### Searching crystals that contain silicon for a chosen band gap

The search covers 12 crystals that contain silicon, looking for one with a band gap of 2.8 eV, within 0.3 eV. Each candidate is calculated separately with HSE06@PBE in GPAW. The structures themselves come from an earlier relaxation with r2SCAN.

The mean atomic masses of all candidates are known from the start:

```
candidate	structure	mean atomic mass (u)
Al2SiO5	C2/c	20.3
Zn3SiGe2N6	C2/m	37.8
HfSi4GeN8	Pm	34.0
Na2SrSiS4	I-42m	36.2
BeSiN2	Pmn2_1	16.3
RuSi	zinc blende	64.6
Sr4AlGa3Si4H4	P3m1	43.9
Li2SiO3	Cmc2_1	15.0
MgSiSb2O8	Amm2	35.3
HfSi3O8	C2/m	32.6
SiO2	rutile	20.0
Mg4SiSnO8	P3m1	26.6
```

Within crystals that contain silicon, earlier results link a higher mean atomic mass to a smaller band gap in most cases. That link steers the choice.

1. The first candidate is SiO2, with a band gap of 7.7 eV.
2. That is too high, so the next candidate should have a higher mean atomic mass: Sr4AlGa3Si4H4, at 43.9 u. It gives 1.0 eV.
3. If the last two results are joined by a straight line, the target falls at a mean atomic mass of roughly 37.5 u. Of the remaining crystals, Zn3SiGe2N6 (37.8 u) is nearest, and it yields 2.3 eV.
4. A linear estimate from the last two results points to a mean atomic mass near 35.5 u. The closest remaining candidate is MgSiSb2O8, with 35.3 u, and its result is 2.8 eV.

That matches the target of 2.8 eV within the tolerance, so the search ends with this crystal.